The task is to locate the biaxial strain in the (0001) plane at which TiNiO3 (R3c) reaches a volume per atom of 10.432 Å³, with a tolerance of 0.020 Å³. Calculations were done with PET-OMat-S in UPET. Only the following settings can be checked: -2, -1, 0, +1 and +2 %.

At +2 %, the starting point, the result is 10.621 Å³. At this stage the value is too high. Given that stretching a crystal usually gives it more volume, 0 % is the setting to try. It returns 10.385 Å³. Since the results at 0 % and +2 % bracket the target, the next run is at +1 %, which lies between them. Result: 10.502 Å³. The search ends without a match. The target of 10.432 Å³ lies between the results for 0 % and +1 %, two neighbouring settings, but neither is within tolerance. The closest is 0 %, with 10.385 Å³. A straight line between the two results reaches the target at about +0.4 %.